**Worked example: which of the sheets that contain bismuth has the wanted electron affinity**

There are 12 candidates, all of them sheets that contain bismuth. We want one with an electron affinity of 4.41 eV, accurate to 0.04 eV. The calculations use r2SCAN, run in VASP 6.6.1. The crystal structures were relaxed beforehand with PBE+D3(BJ).

We already know the band gap for every candidate from earlier calculations. They are collected in the following table.

```
candidate                     form  band gap (eV)
Bi2TeSe2                  3 layers           0.91
LaBiS2O                   2 layers           0.83
Bi2Te2Se      parallel, Te over Bi           0.88
Bi2Se3                    2 layers           0.75
MnBiSbTe4             single layer           0.79
BiSb3Te2Se4           single layer           1.16
Bi2Te3                    3 layers           0.65
BiSbS3                single layer           1.04
Bi2Sb4Te6Se3              2 layers           0.63
NaBiCl4               single layer           3.21
BiSb3Te6                  2 layers           0.57
MnBi2Te4                  2 layers           0.77
```

Earlier results give us a guide for sheets that contain bismuth. The band gap and the electron affinity mostly rise together in them. So a larger band gap points to a larger electron affinity.

The search begins with BiSbS3, which gives 5.05 eV.

That value is too high. A smaller band gap should help, so we try BiSb3Te6 (0.57 eV). The result is 4.22 eV.

A straight line through the last two results puts the target at a band gap of about 0.68 eV. Of the remaining crystals, Bi2Te3 comes nearest, with 0.65 eV. It gives 4.36 eV.

The last result lies below the target. We pick MnBi2Te4, since its band gap of 0.77 eV is larger. Its result is 3.94 eV.

With MnBi2Te4, the search took a step backwards. The band gap is evidently not the only influence. We keep searching. We are below the target. We therefore move to a larger band gap. The candidate Bi2Te2Se has 0.88 eV and gives 4.42 eV.

That is close enough to 4.41 eV. This crystal is our answer.